# Shear strain between [001] and [110] needed for a target mean nearest-neighbour distance of Fe5Co2Ni3 (P4/mmm)

The question is at which shear strain between [001] and [110] the mean nearest-neighbour distance of Fe5Co2Ni3 (P4/mmm) comes to 2.4475 Å, within 0.0020 Å. The runs use PBEsol in VASP. Calculations can be done at 0, +1.12, +2.25 and +3.38 % and at no other setting.

Start at +1.12 %. The run gives 2.4629 Å.

Too high. With one run, the way to go is unclear. The second run, at +2.25 %, gives 2.4484 Å.

The target 2.4475 Å is met within the tolerance. The search ends here.